### Setting the strain normal to the plane of ZrTi3Si3Ge (Pm) by adjusting the biaxial strain in the (001) plane

The aim is to find the biaxial strain in the (001) plane at which the strain normal to the plane of ZrTi3Si3Ge (Pm) equals 1.5 % to within 0.1 %. I use PET-OMat-S calculations carried out with UPET 0.3.1. Calculations were feasible at -1.6, -0.8, +0.8 and +1.6 % and at no other setting.

A first calculation at +0.8 % results in −0.7 %. At this point my result was too low. It is known that a crystal that is stretched in a plane usually gets thinner across it, so the next setting I chose was −0.8 %, and it yielded 0.8 %.

A linear estimate from the last two points gives about −1.55 %. I therefore run at −1.6 %, the nearest available setting, and get 1.5 %. The result agrees with 1.5 % within the tolerance, which concluded the search. In total I made three runs.

For completeness, I list every run in the sequence in which it was carried out.

| strain (%) | normal strain (%) |
|---|---|
| 0.8 | −0.7 |
| −0.8 | 0.8 |
| −1.6 | 1.5 |